We are looking for a crystal with a density of states near the Fermi level of 0.72 states/eV per atom, within 0.02 states/eV per atom, among 12 crystals that contain tungsten. The density of states near the Fermi level of each candidate is calculated with LDA in Elk 10.4.9, one by one. For the geometry, an earlier relaxation with PBEsol was used. Here is the known mean atomic mass for each candidate:

| candidate | mean atomic mass (u) |
|---|---|
| Ga3W (I4/mmm) | 98.25 |
| NiW3 (Cu3Au type) | 152.55 |
| AlIr2W (P4/mmm) | 148.82 |
| WN (wurtzite) | 98.92 |
| Ta2W2Si3Ge (Pmm2) | 110.81 |
| ZnNiW6 (Pm-3) | 153.39 |
| WSe3 (ReO3 type) | 105.19 |
| TiIr2W (P4/mmm) | 154.04 |
| TiWN2 (P-6m2) | 64.93 |
| WN (P6_3/mmc) | 98.92 |
| WMo (Cmmm) | 139.90 |
| Nb4WCN4 (P3m1) | 62.35 |

The choice is guided by a pattern seen earlier in crystals that contain tungsten. Those whose mean atomic mass is higher mostly have a higher density of states near the Fermi level. We start with WN (P6_3/mmc), which comes out at 0.31 states/eV per atom. That falls short of the target, which points to a higher mean atomic mass. The choice is TiIr2W, with a mean atomic mass of 154.04 u, and it comes out at 0.84 states/eV per atom. On a straight line through the last two results, the target falls at a mean atomic mass of about 141.56 u. So we try WMo, the closest one left at 139.90 u, and get 0.55 states/eV per atom. Drawing a straight line through the last two points suggests a mean atomic mass of roughly 148.19 u. The nearest remaining candidate is AlIr2W (148.82 u), which gives 0.25 states/eV per atom. Contrary to the rule of thumb, AlIr2W takes us further from the target. The mean atomic mass is clearly not the whole story, but the search continues. Since the value falls short, we look for a higher mean atomic mass and choose ZnNiW6, with 153.39 u. Its result is 0.74 states/eV per atom. With this result, the search is over: this is the crystal we wanted, found after five runs.